Looking through crystals that contain molybdenum for a set value of maximum zone-centre phonon frequency without LO shift

Using PET-MAD-S 1.6 in UPET, we go through 11 crystals that contain molybdenum one at a time, looking for a maximum zone-centre phonon frequency without LO shift of 500.93 cm⁻¹ within 20.00 cm⁻¹.

The table lists the volume per atom of each candidate, as known from earlier calculations.

| candidate | volume per atom (Å³) |
|---|---|
| WMo6 (C2/m) | 15.853 |
| Ta2Mo2Si7Ge (P4mm) | 13.946 |
| TaWMo4P6 (Pmm2) | 14.665 |
| TaWMoSi6 (Fmm2) | 13.621 |
| BaMoO3 (cubic perovskite) | 13.188 |
| TaWMo2 (Heusler) | 16.287 |
| HfTaMo4 (Cmmm) | 16.868 |
| W2MoO9 (Cmmm) | 14.898 |
| AgIrRuMo (P3m1) | 14.982 |
| NbMo3As4 (Pm) | 16.754 |
| NbMo3C2N2 (Pm) | 10.631 |

We can use a trend from earlier results. For crystals that contain molybdenum, the maximum zone-centre phonon frequency without LO shift is mostly lower where the volume per atom is larger.

Our first calculation, for NbMo3C2N2, gives 631.34 cm⁻¹. Above the target, so we choose TaWMoSi6, whose volume per atom of 13.621 Å³ is larger, and obtain 411.89 cm⁻¹. The value is too low. Going to a smaller volume per atom, the next candidate is BaMoO3 at 13.188 Å³, giving 514.41 cm⁻¹. This crystal meets the target, and we stop after three runs.